This section determines the share of Se replaced by S at which the lattice parameter b of TaMoSe4 (single layer) equals 5.91 Å to within 0.01 Å, using r2SCAN calculations in VASP. Only the settings 0, 25, 50, 75 and 100 % are accessible to the calculations.

A first calculation at 25 % gives 5.85 Å. The first result lies below the target, but the direction in which to proceed cannot be inferred from one run. At 75 %, the value is 5.73 Å. Since the last step went the wrong way, the setting is moved to the opposite side, to 0 %, where the value is 5.91 Å. The result is within the tolerance, so the search is complete after three runs.